This section searches 10 crystals of four elements for a formation energy of −2.840 eV/atom, within 0.100 eV/atom. Each candidate is calculated in turn with PBEsol in VASP. Previous calculations provide the mean nearest-neighbour distance of all candidates. The table below lists them.

```
candidate	structure	mean nearest-neighbour distance (Å)
LuAl2InO6	R3	1.934
TiNbSn2O6	P4/mmm	2.116
GaBSbAs	Immm	2.517
Y2MnFePb2	P-4m2	2.889
Zn2CdTe2Se	Cm	2.547
Nb3VFe4Sb4	P-43m	2.525
Sr2CdSe2F2	P-4m2	2.549
LaLuSc2O6	P-3m1	2.103
Ba2VCrO6	P4/mmm	2.097
Ag2PbAsI	P3m1	2.717
```

Within crystals of four elements, the formation energy is mostly higher where the mean nearest-neighbour distance is larger. This rule from earlier results directs the search.

1. Ag2PbAsI is calculated first. It gives −0.113 eV/atom.
2. This is above the target. The next crystal is TiNbSn2O6, whose mean nearest-neighbour distance of 2.116 Å is smaller. It gives −2.185 eV/atom.
3. Too high a value calls for a smaller mean nearest-neighbour distance. The next candidate is LuAl2InO6, at 1.934 Å. The result is −2.905 eV/atom.

The result matches the target of −2.840 eV/atom within the tolerance. The search ends with this crystal.